Adjusting the biaxial strain in the (0001) plane to reach a target in-plane stress in Sc2Ni2SnS (R3m)

I looked for the biaxial strain in the (0001) plane at which Sc2Ni2SnS (R3m) has an in-plane stress of 3.51 GPa, allowing 0.40 GPa either way, using PET-OMat-S in UPET. Runs are possible only at the following settings: -2, -1, +1 and +2 %.

A first run at +1 % gave a value of 1.89 GPa.

It is known that more stretching needs more tensile stress. As the value was too low, the next run used +2 %, and the result was 3.55 GPa. With this result the target is met within the tolerance, after two runs.